# Setting the share of Ge replaced by Si for a target formation energy in ZrGe3O8 (P2/m)

Calculations with PBEsol in GPAW 26.7.0 are used to find the share of Ge replaced by Si at which the formation energy of ZrGe3O8 (P2/m) comes to -2.2361 eV/atom, within 0.0400 eV/atom. The available runs cover 0, 33.3, 66.7 and 100 % and nothing in between.

At 100 %, the first calculation yields -2.7804 eV/atom.
With the first run at an extreme setting already falling short, the search can move in one direction only. It continues with 33.3 % and obtains -2.3456 eV/atom.
The result is closer, but not yet at the target, so we continue to 0 % and get -2.1394 eV/atom.
Between 0 % and 33.3 %, neighbours among the available settings, the results bracket the target of -2.2361 eV/atom without either landing inside the tolerance. 0 % comes closest, at -2.1394 eV/atom. Linear interpolation places the target at about 16 %.